**Cd3SeS2 (P3m1): determination of the strain along [0001] under uniaxial stress required for a specified volume per atom**

The aim is to establish, by PBEsol calculations in VASP, the strain along [0001] under uniaxial stress at which the volume per atom of Cd3SeS2 (P3m1) equals 26.006 Å³ to within 0.010 Å³. For this study, calculations are possible at -1, 0, +1 and +2 % and at no other setting.

A first calculation at 0 % yields 25.904 Å³.

It is known that stretching a crystal usually gives it more volume. As the present value is too low, the next run uses +2 %, which returns 26.098 Å³.

The last two runs, joined by a straight line, point to about +1.1 %. The run at +1 %, the nearest available, gives 26.002 Å³.

That is close enough to the target, and the search stops at this point.